## Finding the share of Nb replaced by Ta that gives Hf4Nb3C7 (C2/m) a chosen lattice parameter a

Sought: the share of Nb replaced by Ta at which Hf4Nb3C7 (C2/m) has a lattice parameter a of 10.650 Å, within 0.001 Å. Calculations with PBEsol in VASP. Calculations can be run at 0, 33.3, 66.7 and 100 % and at no other settings.

The first run, at 100 %, gives 10.638 Å. With the value from the extreme setting too low, the search moves inward to 33.3 %, which gives 10.646 Å. Still short of the target after a step the right way. At 0 %, further on, the result is 10.650 Å. The search is complete after three runs, as this result lies within tolerance.

The runs described above, in order:

```
share replaced (%)   a (Å)
100                 10.638
33.3                10.646
0                   10.650
```